Biaxial strain in the (001) plane required for a given strain normal to the plane in Ti2Sn2Te3S5 (Pm)

The biaxial strain in the (001) plane at which Ti2Sn2Te3S5 (Pm) attains a strain normal to the plane of -2.28 %, within 0.20 %, is sought through calculations with PBE+D3(BJ) in VASP. Values exist only at -2.4, -1.2, +1.2 and +2.4 %, with no intermediate settings.

The search starts at -2.4 %, with 1.87 %. The value so far is too high. Since a crystal that is stretched in a plane usually gets thinner across it, the next run uses -1.2 %, which gives 0.94 %. A straight line through the last two runs reaches the target at about +3.0 %, and the nearest available setting, +2.4 %, gives -2.29 %. This is within the tolerance of the target, and the search ends.